## Setting the in-plane stress of BaPb2As2O8 (P1) by varying the biaxial strain in the (010) plane

Sought: the biaxial strain in the (010) plane that brings the in-plane stress of BaPb2As2O8 (P1) to 1.08 GPa, within 0.20 GPa. Each run uses PBEsol in VASP. The choice is limited to -2, -1, +1 and +2 %, since calculations are possible at these settings and at no others.

First, -2 %: the run gives -2.28 GPa. It is known that more stretching needs more tensile stress. Because the current value is too low, the next run used -1 % and obtained -1.09 GPa. A linear estimate puts the target at roughly +0.8 %, so the next run is at +1 %, the closest setting. It gives 0.98 GPa. Since the result is within the tolerance, the search ends.